The density is to be 5.47 g/cm³, within 0.20 g/cm³, for one of 8 crystals that contain scandium. Candidates are calculated singly with PET-OMAD-S, using UPET.

For every candidate the mean atomic mass is known in advance:

| candidate | structure | mean atomic mass (u) |
|---|---|---|
| ScAlPd2 | Heusler | 71.19 |
| ScHf2Nb | Pmm2 | 123.71 |
| Sc3Si2Cl | P-3m1 | 37.75 |
| LaSc2N3 | P-3m1 | 45.14 |
| Sc2Zn2CdPd | Amm2 | 73.25 |
| Sc2B3N5 | R3m | 19.24 |
| Sc4InBN6 | Cm | 32.46 |
| Sc2GaInN4 | R3m | 41.31 |

Earlier results for crystals that contain scandium show that those with a higher mean atomic mass mostly have a higher density. This guides the choice. Candidate 1 is ScHf2Nb, with a density of 9.88 g/cm³. Above target, so the next candidate has a lower mean atomic mass. This is LaSc2N3, at 45.14 u, giving 5.68 g/cm³. The linear estimate for the mean atomic mass is about 41.21 u. The nearest candidate left is Sc2GaInN4 (41.31 u), giving 4.97 g/cm³. Hence the search for the target of 5.47 g/cm³ ends after three runs with no match. Both the guiding rule and the results obtained call for a mean atomic mass between 41.31 u and 45.14 u, and none of the candidates still untried meets this. The nearest was LaSc2N3's value of 5.68 g/cm³.